## What biaxial strain in the (100) plane brings HfSn3S8 (C2/m) to the wanted density

At which biaxial strain in the (100) plane does the density of HfSn3S8 (C2/m) reach 4.87 g/cm³, within 0.01 g/cm³? Calculations with MACE-MPA-0+D3(BJ) in MACE answer this. Only the settings 0, +0.5, +1 and +1.5 % are available for the runs, so the answer has to be one of these.

At 0 %, the first calculation gives 4.96 g/cm³.

It is known that stretching a crystal usually lowers its density. Since the value so far is too high, this points the search toward +1 %, and that setting gives 4.91 g/cm³.

A straight line through the last two runs reaches the target at about +1.80 %. The nearest available setting is +1.5 %, which gives 4.88 g/cm³.

Since this value lies within the tolerance, no further run is needed.